For 10 crystals that contain arsenic I look for a band gap of 0.50 eV, allowing 0.07 eV. The band gap is calculated in PySCF 2.15.1 with PW91, one candidate after another. Before these calculations I relaxed the crystal structures with a different method, PBEsol.

The mean atomic mass of each candidate is already known and is listed below.

| candidate | structure | mean atomic mass (u) |
|---|---|---|
| Al3BAs4 | P-43m | 49 |
| Ga2In2SbAs3 | Pmm2 | 89 |
| Tl3AsS3 | R3m | 112 |
| Gd2AuAs4 | P-4m2 | 116 |
| AlBAs2 | P-4m2 | 47 |
| CdAs2O6 | P-31m | 40 |
| Al6Sb3As2P | Cm | 59 |
| ZnSnAs2 | I-42d | 83 |
| In3SbAs2 | P3m1 | 103 |
| AlAs | wurtzite | 51 |

In earlier results for crystals that contain arsenic, crystals with a higher mean atomic mass mostly had a smaller band gap. I rely on this when picking the next candidate.

The first candidate is CdAs2O6, and its band gap comes out as 2.05 eV. Since the result lies above the target, I choose a candidate with a higher mean atomic mass. It is In3SbAs2 (103 u), and the result is 0.00 eV. A linear estimate from the last two results places the target near a mean atomic mass of 88 u. The closest remaining candidate is Ga2In2SbAs3 (89 u). It gives 0.00 eV. The result stays under the target, so the next candidate should have a lower mean atomic mass. For Al6Sb3As2P, with 59 u, I get 0.46 eV. This crystal fits 0.50 eV, and it ends the search after four runs.